Using VASP 6.6.1 and HSE06, the ionisation energy of 11 films that contain chlorine is calculated one candidate at a time until a value of 8.1 eV within 0.1 eV is found. The calculations were performed on structures relaxed in advance with PBE. For each candidate, the band gap has been obtained in earlier calculations. The values are as follows.

```
candidate        crystal structure                     film  band gap (eV)
Li2ICl(11-20)                 R-3m                    4.0 Å          5.359
GaCuPCl(11-20)                 R3m                    7.7 Å          2.873
LiCl(001)                rock salt                   12.9 Å          7.043
NaAgBrCl(11-20)                R3m                    4.1 Å          4.379
CuCl(11-20)               wurtzite                    7.7 Å          3.116
K2HCl(11-20)                  R-3m                    8.6 Å          3.767
Sr3Cl2F4(111)                    –  10 Å, Cl at the surface          6.791
Na3ICl2(11-20)               P-3m1                    8.5 Å          4.375
BaHCl(100)                  P4/nmm                    4.4 Å          5.126
Li4AgCl5(100)               I4/mmm                    7.5 Å          4.612
K6BrCl5(110)                  P2/m                   11.8 Å          4.498
```

Among films that contain chlorine, a larger band gap has mostly gone with a higher ionisation energy in earlier results. The choice of candidate is guided by this.

A value of 4.7 eV is calculated for the first candidate, K2HCl(11-20). A larger band gap is sought because the last value is too low. The candidate LiCl(001) (7.043 eV) is taken and gives 8.1 eV. The target of 8.1 eV is met, so this is the crystal that was looked for.